### Matching a desired degree of spin polarisation near the Fermi level across crystals of space group Fm-3m

To find which of 14 crystals of space group Fm-3m reaches a degree of spin polarisation near the Fermi level of 35 % within 4 %, the candidates are calculated one after another with SIESTA at the PBE level. The crystal structures used here had previously been relaxed with PBEsol. Each candidate's mean atomic mass, known from the outset, is collected in the table that follows.

| candidate | mean atomic mass (u) |
|---|---|
| Ba2NiMoSe6 | 90.3 |
| Fe3Sn | 71.6 |
| AlFeBi2O6 | 59.7 |
| FeCoNi6 | 58.4 |
| Sr2FeWO6 | 51.1 |
| La2TiFeO6 | 47.8 |
| CaLaCo2O6 | 39.3 |
| Ba2CoWO6 | 61.3 |
| AlFe3 | 48.6 |
| Ba2FeWO6 | 61.0 |
| FeNi6Pt | 75.4 |
| K2LiMnF6 | 25.4 |
| La2TiMnO6 | 47.7 |
| Ag6Mo | 106.2 |

Earlier results for crystals of space group Fm-3m point to a common trend: where the mean atomic mass is higher, the degree of spin polarisation near the Fermi level is mostly lower. This relation guided the choice of candidates. Sr2FeWO6 is taken as the first candidate and yields 100 %. As the result exceeds the target, the search turns to a crystal with a higher mean atomic mass, namely Ba2NiMoSe6 (90.3 u), and obtains 22 %. A straight line through the last two points indicates a mean atomic mass of about 83.8 u, and FeNi6Pt, whose mean atomic mass of 75.4 u is the nearest among the rest, returns 70 %. After three runs, the search ends without a match. Both the accumulated results and the selection rule point to a mean atomic mass between 75.4 u and 90.3 u for the sought crystal, but no remaining candidate lies in this range, and the nearest result, 22 %, belongs to Ba2NiMoSe6.